Target density of W3MoO12 (I4mm) by varying the strain along [001] under uniaxial stress

We searched for the strain along [001] under uniaxial stress that brings the density of W3MoO12 (I4mm) to 6.220 g/cm³ within 0.005 g/cm³, using PBEsol in VASP. The calculations are limited to -0.8, 0, +0.8 and +1.6 %.

Starting at 0 %, we obtain 6.252 g/cm³.

+0.8 % is run next, because the value is too high and stretching a crystal usually lowers its density. It gives 6.219 g/cm³.

That matches 6.220 g/cm³ within tolerance, so the search stops here, after two runs.

An interpolated setting of about +0.776 % would give exactly 6.220 g/cm³.